# Finding the pressure that gives LiH (rock salt) a target Young's modulus

Target: a Young's modulus of 143.6 GPa for LiH (rock salt), to within 5.0 GPa, by varying the pressure. Calculations were done with PBEsol in Quantum ESPRESSO 7.5. Only 0, 5, 10 and 20 GPa can be used as settings for the runs.

We started at 0 GPa, which gives 95.7 GPa. The opening run used the end setting and fell short. Only one side of the range is left to try, so the next run uses 10 GPa, giving 146.9 GPa. Close enough to 143.6 GPa, so the search is complete.